Target band gap in films with (010) faces

Goal: find one of 11 films with (010) faces with a band gap of 2.2 eV, within 0.2 eV. Candidates are calculated one by one with PBEsol in Quantum ESPRESSO 7.5. Below is the mean nearest-neighbour distance for each candidate. These values come from earlier calculations.

```
candidate       crystal structure                    film  mean nearest-neighbour distance (Å)
ZnSiS3(010)                    Cc                   5.6 Å                                2.098
AlIn2P3(010)                   Cc                  12.2 Å                                2.410
TiO2(010)                    Pbca                  13.8 Å                                1.862
Al4Cu5Ir(010)                C2/m                   6.0 Å                                2.447
Y2Sc2InN5(010)               Immm                   4.7 Å                                2.204
CsSO2F(010)                  Pnma                  12.6 Å                                1.855
W3MoSi8(010)                 Immm                   7.8 Å                                2.536
MgGeN2(010)                Pna2_1                  10.0 Å                                1.879
TiCuMo2(010)                    –  9 Å, Cu at the surface                                2.544
CaCdS2O8(010)                Amm2                   6.9 Å                                1.618
TaAlO4(010)                  Pbcn                  16.9 Å                                1.857
```

Earlier results for films with (010) faces show that those with a larger mean nearest-neighbour distance mostly have a smaller band gap. This guides the choice.

First candidate: W3MoSi8(010). Result: 0.0 eV. Below the target, so we move to a smaller mean nearest-neighbour distance. ZnSiS3(010) has 2.098 Å and gives 1.7 eV. A straight line through the last two results puts the target at a mean nearest-neighbour distance of about 1.969 Å. Among those left, MgGeN2(010) comes nearest (1.879 Å). It gives 2.2 eV. This crystal is the match. The search took three runs.